Goal: a volume per atom of 11.22 Å³ (tolerance 0.01 Å³) for Ta2Nb2CN3 (P-6m2), by adjusting the biaxial strain in the (0001) plane. Method: PBE in GPAW. In this setup, runs are possible only at -0.8, 0, +0.8 and +1.6 %.

I began with a run at +0.8 %, which gave 11.15 Å³. The last value was too low. Because stretching a crystal usually gives it more volume, I chose +1.6 % for the next run, and it gave 11.22 Å³. The result lies within the tolerance of the target, so no further runs are needed.